We want the thickness of a film with (010) faces that brings the mean nearest-neighbour distance of NiSi (Pmmn) to 2.324 Å. A deviation of up to 0.001 Å is accepted. The runs use PET-OMat-S, in UPET 0.3.1. We can only run the calculations at 6.5, 8.2, 9.8 and 11.4 Å.

A first calculation at 6.5 Å gives 2.310 Å. Starting at an extreme setting gave a value that was too low. Only one direction is now open. The next run uses 9.8 Å and returns 2.321 Å. The value moved towards the target but did not reach it. So we carry on to 11.4 Å. It gives 2.324 Å. This is within the tolerance, so the search ends.